# Finding a target band gap among crystals of space group R3

This part of the data set asks which of 11 crystals of space group R3 has a band gap of 1.10 eV, within 0.20 eV. The band gap is calculated for one candidate at a time with LAK in VASP. Before these calculations, all structures were relaxed with a different method, r2SCAN. The following table shows the mean atomic mass of all candidates, known in advance.

```
candidate  mean atomic mass (u)
SnBiPS6                    61.2
SiGe7                      67.1
WMo                       139.9
SnAsPS6                    46.3
Ga3PN2                     44.7
RuMo3Ge4                   84.9
Mg2SiGeO6                  24.5
Lu2YScO6                   58.0
Ga3AsN2                    52.0
SnSbPS6                    51.5
TaNb5P6                    69.3
```

Within crystals of space group R3, previous results show an opposite trend between the two properties: as the mean atomic mass increases, the band gap mostly decreases. The next candidate is chosen with this in mind.

The search starts with Lu2YScO6, whose band gap turns out to be 4.65 eV. To bring the result down, the search picks a crystal with a higher mean atomic mass: RuMo3Ge4 (84.9 u). It gives 0.00 eV. By a linear estimate from the last two results, the target corresponds to a mean atomic mass near 78.5 u. The closest remaining candidate is TaNb5P6 (69.3 u), which yields 0.00 eV. The last result is too low, so a crystal with a lower mean atomic mass is next: SnBiPS6, whose mean atomic mass is 61.2 u. It gives 1.17 eV. This crystal fits the search, and no further candidates are needed.